Among 8 crystals of space group I-42m, which reaches a volume per atom of 23.47 Å³ to within 0.60 Å³? Calculations with VASP at the PBE level, one crystal at a time, decide it.

Each candidate with its known mean atomic mass:

```
candidate  mean atomic mass (u)
PtWSe4                      116
InB3As4                      56
Ga3AlN4                      37
Ga3AlAs4                     67
Sb2Te4O                     110
ZnBe3Se4                     51
AlGa3P4                      45
ZrNb2N4                      48
```

The choice is guided by earlier results for crystals of space group I-42m: where the mean atomic mass is higher, the volume per atom is mostly larger.

We start with ZrNb2N4, which gives 15.92 Å³.

Below the target, hence Ga3AlAs4 next, whose mean atomic mass of 67 u is higher. Result: 23.69 Å³.

This lies close enough to the target of 23.47 Å³, which makes this crystal the answer.